Our goal here is a band gap of 1.48 eV for GaS (P6_3/mmc), within 0.02 eV. We vary the share of Ga replaced by In and calculate each setting with HSE06+D3(BJ) in VASP 6.6.1. The structures we start from come out of an earlier relaxation with rev-vdW-DF2, not with the method used here. We can only run calculations at 0, 25, 62.5, 87.5 and 100 %, so those are the settings we have to work with.

The first run, at 87.5 %, gives 1.54 eV. We're above the target, but with a single run we can't tell which direction helps. So we run at 100 % and get 1.49 eV. That falls inside the tolerance around the target, and we are done after two runs.